Selection by Debye temperature among crystals of four elements

The aim is to find which of 8 crystals of four elements has a Debye temperature of 581.9 K, within 10.0 K. The Debye temperature is calculated for one candidate at a time with PET-MAD-S 1.6 in UPET 0.3.1. Earlier calculations give the following values of mean nearest-neighbour distance for the candidates.

<table>
<tr><th>candidate</th><th>structure</th><th>mean nearest-neighbour distance (Å)</th></tr>
<tr><td>AgRu5WMo</td><td>Amm2</td><td>2.665</td></tr>
<tr><td>CuAuSnBi</td><td>P3m1</td><td>2.702</td></tr>
<tr><td>ScAl2GaS6</td><td>R3</td><td>2.396</td></tr>
<tr><td>AlGaAg2Se4</td><td>I-4</td><td>2.467</td></tr>
<tr><td>WMoSiN</td><td>Pmm2</td><td>2.266</td></tr>
<tr><td>VWSiC</td><td>Pmm2</td><td>2.226</td></tr>
<tr><td>InCuAgSn</td><td>Pm</td><td>2.717</td></tr>
<tr><td>ZrHfTiN3</td><td>Imm2</td><td>2.205</td></tr>
</table>

Among crystals of four elements, earlier calculations indicate that those with a larger mean nearest-neighbour distance generally have a lower Debye temperature, and the selection was made on this basis.

For the first candidate, InCuAgSn, the Debye temperature comes out as 149.5 K. The value falls short of the target. The next candidate therefore has a smaller mean nearest-neighbour distance: VWSiC, at 2.226 Å, which gives 498.6 K. This result is too low, so a crystal with a smaller mean nearest-neighbour distance is taken next: ZrHfTiN3, with 2.205 Å. It gives 578.4 K. As the result lies within the tolerance, the search ended with this crystal.